We require the biaxial strain in the (0001) plane that brings the in-plane stress of MoTeS (P-3m1) to -7.3 GPa (tolerance 0.6 GPa). Runs were made with GPAW at the PBE+D3(BJ) level. Calculations can only be run at the following settings: -3, -1.5, +1.5 and +3 %.

Starting at +3 %, the value obtained is 5.4 GPa. Because more stretching needs more tensile stress, a value that is too high points towards +1.5 %. That setting is run next and yields 3.0 GPa.

Still short of the target, though moving towards it. At -3 %, further on, the result is -7.2 GPa. The value falls within tolerance, which concludes the search after three runs.

The following table summarises every run, in the sequence in which each was made.

```
strain (%)  in-plane stress (GPa)
3                             5.4
1.5                           3.0
-3                           -7.2
```